The task is to identify, among 12 crystals of space group P3m1, a crystal whose effective hole mass equals 0.387 mₑ within 0.030 mₑ. Calculations are performed with PBE in VASP for one candidate at a time.

Values of the minimum direct gap from earlier calculations are available for all candidates and are listed below.

\begin{tabular}{lr}
\hline
candidate & minimum direct gap (eV) \\
\hline
ZnBeCdS3 & 1.75 \\
Mg3Zn3TeS5 & 0.47 \\
AlGa3In2N6 & 0.46 \\
Al6SbAs5 & 0.65 \\
Zn2CdS3 & 1.39 \\
Al2InAs3 & 0.64 \\
AlB3N4 & 4.98 \\
GeSn3O8 & 1.39 \\
Zn5CdSe2S4 & 1.28 \\
Be3HgS4 & 1.04 \\
ZnCd3Se4 & 0.55 \\
BeCd3Te2Se2 & 0.40 \\
\hline
\end{tabular}

In earlier results for crystals of space group P3m1, those with a larger minimum direct gap have mostly shown a larger effective hole mass too, and the selection of candidates relies on this. As the first candidate we take GeSn3O8. Its effective hole mass comes out at 3.295 mₑ. This is too high, so the next candidate should have a smaller minimum direct gap. We choose BeCd3Te2Se2, whose minimum direct gap is 0.40 eV, and obtain 0.245 mₑ. The straight line through the last two results hits the target near 0.45 eV in minimum direct gap. Of the crystals left, AlGa3In2N6 is nearest, with 0.46 eV. It comes out at 0.401 mₑ. This crystal thus meets the target within the tolerance, which concludes the search after three runs.